**Search over biaxial strain in the (001) plane for a target Fermi velocity in NiSi2 (fluorite)**

At which biaxial strain in the (001) plane does the Fermi velocity of NiSi2 (fluorite) come to 6.716 ×10⁵ m/s, to within 0.005 ×10⁵ m/s? Calculations with LDA in VASP are used to answer this. Calculations are available only at the following settings: -1.2, 0, +1.2 and +2.4 %.

The search begins at -1.2 %, where the result is 6.587 ×10⁵ m/s. At the extreme setting used first, the value was too low. This leaves only the settings on one side to be tried. The run at 0 % gives 6.700 ×10⁵ m/s. The change went the right way but fell short of the target. The setting is therefore moved further, to +1.2 %, where the result is 6.715 ×10⁵ m/s. This value meets the target of 6.716 ×10⁵ m/s within the tolerance, which concludes the search.

The following table records every run discussed here, in the sequence of execution.

```
strain (%)	mean Fermi velocity (×10⁵ m/s)
-1.2	6.587
0	6.700
1.2	6.715
```